To find, among 10 crystals of space group R3m, the one with a minimum direct gap of 1.14 eV, within 0.08 eV, I calculated the candidates one by one using PBEsol in VASP. The table below lists the formation energy of each candidate, taken from earlier calculations.

| candidate | formation energy (eV/atom) |
|---|---|
| SiGeSn2O8 | -1.719 |
| Al2In3Sb5 | -0.074 |
| SrSnS3 | -0.807 |
| Zn3CdSe3S | -0.652 |
| KS3Cl | -0.373 |
| MgScGa3CdO8 | -2.248 |
| Ge4SnTe5 | -0.130 |
| Al2In2AsP3 | -0.340 |
| ScGaN2 | -1.091 |
| NaAgBrF | -1.358 |

For crystals of space group R3m, earlier results show the formation energy and minimum direct gap mostly move in opposite directions: where the formation energy is higher, the minimum direct gap is mostly smaller. That guided the choice.

To begin with I took Ge4SnTe5, which gave 0.48 eV. This was too low, which called for a lower formation energy. I chose Zn3CdSe3S at -0.652 eV/atom, and the result was 1.09 eV. That matches 1.14 eV, so this crystal is the one the search was after.